The question is at which strain along a shortest lattice vector under uniaxial stress the density of states near the Fermi level of HfVTe2Se2 (single layer) reaches 0.492 states/eV per atom, to within 0.004 states/eV per atom. We answer it by calculation with PBE in GPAW. It is worth stating the constraint explicitly: the only settings available for runs are -2, -1, 0, +1 and +2 %.

Starting at 0 %, we find 0.510 states/eV per atom. The value is above the target. With a single point the direction is not yet known, so a second run follows at +1 %. It gives 0.537 states/eV per atom. Treating the last two runs as lying on a straight line, the target falls at about -0.7 %. At -1 %, the nearest available setting, we find 0.492 states/eV per atom. The result is close enough to the target of 0.492 states/eV per atom, and no further runs are needed.